**Target elastic constant C44: a search among crystals of space group P4/mmm that contain carbon**

Which of 12 crystals of space group P4/mmm that contain carbon has an elastic constant C44 of 190.00 GPa, within 7.00 GPa? The elastic constant C44 is calculated for one candidate at a time, with PBE in the unnamed plane-wave code.

For each candidate, the formation energy is already known from earlier calculations. The values are:

```
candidate,formation energy (eV/atom)
TiNbC2,-0.79
TaWC2,-0.21
HfNbC2,-0.80
TaMoC2,-0.27
TiTaC2,-0.84
TiAlC2,-0.10
TaCrC2,-0.22
HfWC2,-0.40
Na4Ca2CS2,-0.25
ZrHfC2,-0.95
Na4Mg2CS2,-0.17
Ta2SiC,0.09
```

Guide for this search: among crystals of space group P4/mmm that contain carbon, those with a higher formation energy mostly have a lower elastic constant C44. This comes from earlier results.

The first candidate is TaWC2. Its elastic constant C44 comes out as 159.47 GPa. The result is below the target. HfWC2 has a lower formation energy (-0.40 eV/atom) and is tried next. It gives 176.16 GPa. That is too low. Next comes a crystal with a lower formation energy: TiNbC2, at -0.79 eV/atom. It gives 185.37 GPa. This is the crystal that was looked for. The search ends here.